**VCrS4 (P-6m2): finding the biaxial strain in the (0001) plane for a given strain normal to the plane**

Problem: at which biaxial strain in the (0001) plane does the strain normal to the plane of VCrS4 (P-6m2) reach 0.33 %, to within 0.06 %? This is answered by calculations with PBE+D3(BJ) in VASP. Calculations can only be run at the following settings: -1.5, -0.75, +0.75 and +1.5 %.

At -1.5 % the result is 0.58 %. The current result is too high. Given that a crystal that is stretched in a plane usually gets thinner across it, -0.75 % is the sensible next choice, and it yields 0.29 %. That is close enough to the target, so we stop here.